Which of 10 crystals that contain oxygen has a shear modulus of 12.64 GPa, within 2.00 GPa? We answer this by calculating the shear modulus of one candidate after another with PBEsol in the unnamed code. Earlier calculations provide the formation energy of each candidate, listed as follows.

```
candidate,formation energy (eV/atom)
InCuO2 (R-3m),-1.16
Cu3AgO2 (R-3m),-0.33
HfZn2SnO6 (R3),-2.07
LuNbO4 (P2/c),-3.20
Ti2GePbO6 (P4/mmm),-2.22
ZrHfO4 (P2_1/m),-3.51
TiO2 (Pbca),-3.13
KTaO3 (cubic perovskite),-2.74
BiVO4 (Cmmm),-1.69
ZnCdSn2O4 (P4/mmm),-0.91
```

The choice of candidates follows a trend from earlier results for crystals that contain oxygen: a higher formation energy mostly comes with a lower shear modulus.

We start with ZrHfO4, which gives 72.26 GPa.

Being above the target, the result calls for a higher formation energy. The next candidate, BiVO4 at -1.69 eV/atom, gives 54.16 GPa.

Since the result exceeds the target, the next candidate has a higher formation energy. This is Cu3AgO2 (-0.33 eV/atom), which gives 11.27 GPa.

This crystal meets the target, and no further candidates are examined.